We want the biaxial strain in the (0001) plane at which the maximum zone-centre phonon frequency without LO shift of GaN (wurtzite) comes to 669.0 cm⁻¹, give or take 1.0 cm⁻¹. Calculations with PBEsol in Quantum ESPRESSO should tell us. The choice is restricted to the settings we can actually run, which are -1.5, -0.75, 0, +0.75 and +1.5 %.

First up is 0 %, giving 680.7 cm⁻¹. Since the result is too high and a single run gives no direction, we add a run at +0.75 %, which gives 674.4 cm⁻¹. A straight line through the last two runs reaches the target at about +1.39 %. The nearest available setting is +1.5 %, which gives 668.4 cm⁻¹. That is inside the tolerance, so the search stops here after three runs.